How the pressure controls the change in volume per atom of Hf3TiO8 (I-42m)

We want to know the pressure for which the change in volume per atom of Hf3TiO8 (I-42m) comes to -6.4 % within 0.2 %. Calculations with PBEsol, carried out in VASP 6.6.1, will tell us. The set of possible settings is fixed: runs can be made at 4, 8, 12 and 16 GPa, but not at any other value.

At 12 GPa, where we start, the calculation gives -5.0 %.

The value lies above the target. Since one run does not show the direction, we try 4 GPa next, which gives -1.8 %.

A linear estimate from the last two runs puts the target at roughly 15.5 GPa. The nearest setting available is 16 GPa, which gives -6.4 %.

Since the value now falls within the tolerance, no further runs are needed, and the search finishes after three runs.